Using PBE in the unnamed plane-wave code, we calculate the effective hole mass of 9 crystals of space group Cm one by one until one reaches 1.43 mₑ within 0.05 mₑ.

Previous calculations supply the minimum direct gap for each candidate, listed here.

| candidate | minimum direct gap (eV) |
|---|---|
| MgHgS2 | 0.948 |
| Al4SbAs2P | 0.988 |
| Cd5Se2S3 | 0.736 |
| AlGa2In3N6 | 0.586 |
| CdPb4Te2Se3 | 0.687 |
| AlGa3B2P6 | 1.453 |
| Mg2ZnCdS4 | 2.240 |
| YAl3Ga2N6 | 2.530 |
| Na4GeCS6 | 1.375 |

Among crystals of space group Cm, a larger minimum direct gap mostly goes with a larger effective hole mass, according to earlier results. The search uses this to pick the next candidate.

AlGa2In3N6 comes first and gives 0.24 mₑ. The value falls short, so we move to AlGa3B2P6, with a larger minimum direct gap of 1.453 eV. It returns 0.27 mₑ. Too low. The next candidate, Mg2ZnCdS4, has a larger minimum direct gap (2.240 eV) and yields 0.57 mₑ. The result falls short of the target. We therefore pick YAl3Ga2N6, whose minimum direct gap is larger at 2.530 eV, and obtain 1.42 mₑ. That meets the target of 1.43 mₑ: YAl3Ga2N6 gives 1.42 mₑ, after four runs in total.